The task is to find the biaxial strain in the (111) plane that brings the volume per atom of Mg3CdO4 (Pm-3m) to 10.834 Å³, within 0.010 Å³. Each run is a calculation with PBE in GPAW. Only the settings -1.5, -1, -0.5 and 0 % are available for the calculations.

Start with a run at 0 %. This gives 10.913 Å³. The value so far is too high. We know that stretching a crystal usually gives it more volume. This tells us which side to search. The next setting is -0.5 %, and it gives 10.835 Å³. We are done. The setting -0.5 % gives 10.835 Å³, which meets the target of 10.834 Å³. In total we needed two runs.